The search varies the thickness of a film with (100) faces until the band gap of GeO2 (rutile) matches 1.976 eV within 0.020 eV, using PBEsol in Quantum ESPRESSO 7.5. Only the settings 6.6, 8.9, 11.1 and 13.3 Å are available for this search.

The search begins at 6.6 Å, which yields 2.402 eV. The first result, from a setting at the end of the range, lies above the target. The remaining settings all lie on one side, and the search picks 11.1 Å from them. This run returns 2.084 eV. Continuing the same way, the search tries 13.3 Å, which yields 1.978 eV. This lies within the tolerance, so the search stops here.

The table that follows collects the runs described above in chronological order.

| thickness (Å) | band gap (eV) |
|---|---|
| 6.6 | 2.402 |
| 11.1 | 2.084 |
| 13.3 | 1.978 |